The biaxial strain in the (010) plane that gives In6Te2Se3S (Cm) a chosen mean nearest-neighbour distance

The target is a mean nearest-neighbour distance of 2.6568 Å for In6Te2Se3S (Cm), within 0.0010 Å. The setting to vary is biaxial strain in the (010) plane. Each run uses PBE+D3(BJ) in VASP. The settings at which a calculation may be performed are restricted to -4.5, -3, -1.5 and 0 %.

At 0 %, the first run yields 2.6660 Å.

So far the result was too high. It is known that stretching a crystal usually moves its atoms apart. That pointed to −3 % as the next setting. The run gave 2.6494 Å.

Draw a straight line through the last two results. It meets the target near −1.7 %. The closest setting is −1.5 %, which gives 2.6574 Å.

This result is within the tolerance. In total the search used three runs.